For 9 crystals that contain gallium, the aim is to find one with a minimum direct gap of 1.77 eV (tolerance 0.07 eV). The minimum direct gap was obtained one candidate at a time, using PBEsol in VASP. From earlier calculations, mean nearest-neighbour distance is available for every candidate and is given in the table below.

| candidate | structure | mean nearest-neighbour distance (Å) |
|---|---|---|
| GaAgHg2S4 | Pmn2_1 | 2.3772 |
| Sc2GaInO6 | P-3m1 | 2.0624 |
| AlGaIn6N8 | P3m1 | 2.0059 |
| Al5GaN6 | P-6m2 | 1.9061 |
| YAlGa2N4 | C2/m | 2.0671 |
| Y3Ga4N7 | C2/m | 2.1133 |
| ScGa3Cu4O8 | P-3m1 | 1.8831 |
| AlGaCu2O4 | P-3m1 | 1.8751 |
| AlGaAg2S4 | I-4 | 2.3270 |

Earlier results for crystals that contain gallium indicate that those with a larger mean nearest-neighbour distance mostly have a smaller minimum direct gap, and the choice was guided by this. Starting with Al5GaN6, a value of 2.61 eV is found. As the result is above the target, YAlGa2N4 was chosen next for its larger mean nearest-neighbour distance (2.0671 Å). This gives 1.92 eV. A straight line through the last two results puts the target at a mean nearest-neighbour distance of about 2.1021 Å. Of the remaining candidates, Y3Ga4N7 comes nearest (2.1133 Å), and it gives 1.73 eV. The result lies within tolerance, so this is the crystal being searched for.